Among 8 crystals that contain barium, one with a density of states near the Fermi level of 0.70 states/eV per atom is wanted. Results within 0.01 states/eV per atom count as a match. The density of states near the Fermi level comes from WC calculations in Elk, done for one candidate after another. Before these calculations, all structures were relaxed with r2SCAN. The following table gives the mean atomic mass of each candidate, which is already known.

```
candidate                  mean atomic mass (u)
BaAl2 (cubic Laves)                       63.76
BaSrNb2O6 (P4/mmm)                        50.68
BaRh2As2 (I4/mmm)                         98.60
BaNbO3 (cubic perovskite)                 55.65
Ba3Al2Si2 (Immm)                          74.59
BaTaO3 (cubic perovskite)                 73.26
BaCaPd4As4 (I4/mmm)                       90.28
BaRu2As2 (I4/mmm)                         97.86
```

Among crystals that contain barium, a higher mean atomic mass mostly goes with a higher density of states near the Fermi level. This is known from earlier results. It helps us choose the next candidate.

First, BaSrNb2O6 is calculated. The result is 0.26 states/eV per atom. The result falls short of the target. The next crystal needs a higher mean atomic mass. BaRh2As2 fits this with 98.60 u. Its result is 0.70 states/eV per atom. The result lies within the tolerance. This crystal is the answer, found after two runs.